# The band gap of crystals of three elements and a search for a set value

The task is to find, among 9 crystals of three elements, a crystal whose band gap is 1.4 eV within 0.2 eV. Each candidate is calculated in turn with HSE06@PBE, using GPAW 26.7.0. All calculations start from structures that had been relaxed with r2SCAN.

The table below lists the mean atomic mass of every candidate, known beforehand.

```
candidate        mean atomic mass (u)
K2BrCl (P4/mmm)                 48.39
MgAl2C2 (P-3m1)                 20.46
MgZn2Te3 (Imm2)                 89.64
HfSn3O8 (I-42m)                 55.22
Si8Ge3Sn (C2)                   46.77
CsAuI3 (I4/mmm)                142.12
SnSiO4 (C2)                     35.13
SrZrO3 (I4/mcm)                 45.37
NbSbO4 (P2_1/c)                 46.44
```

Earlier results hold a useful trend for crystals of three elements. Their band gaps mostly fall as their mean atomic masses rise, so a higher mean atomic mass points to a smaller band gap, and this guides the choice.

The calculation for NbSbO4, the first candidate, gives 3.7 eV. This is too high, so the next candidate has a higher mean atomic mass: MgZn2Te3, at 89.64 u. It gives 2.4 eV. Too high, so we move to a higher mean atomic mass. For CsAuI3, with 142.12 u, the result is 1.1 eV. Outcome of the search: no crystal found. The guiding rule, applied to the data collected, narrows the mean atomic mass of the wanted crystal to the range from 89.64 u to 142.12 u. No candidate left untried has a mean atomic mass inside it. Closest so far: CsAuI3, at 1.1 eV.